The aim is a mean nearest-neighbour distance of 2.4292 Å for ZrHf3S8 (P2/m), within 0.0050 Å, and the share of Hf replaced by Ti needed for it is determined by calculation (PBE+D3(BJ), VASP 6.6.1). Runs are possible at 0, 33.3, 66.7 and 100 % and at no other settings.

A first run was made at 33.3 %, giving 2.4944 Å. A second run at 66.7 % was needed, because the value was too high and one run alone gives no direction. It yielded 2.4497 Å. The direction of the last step was correct, but it did not go far enough. At 100 %, further on, 2.4320 Å was obtained. As the target is reached within the tolerance, the search is stopped. Three runs were made in all.

All runs described above are listed below in the order in which they were carried out.

| share replaced (%) | mean nearest-neighbour distance (Å) |
|---|---|
| 33.3 | 2.4944 |
| 66.7 | 2.4497 |
| 100 | 2.4320 |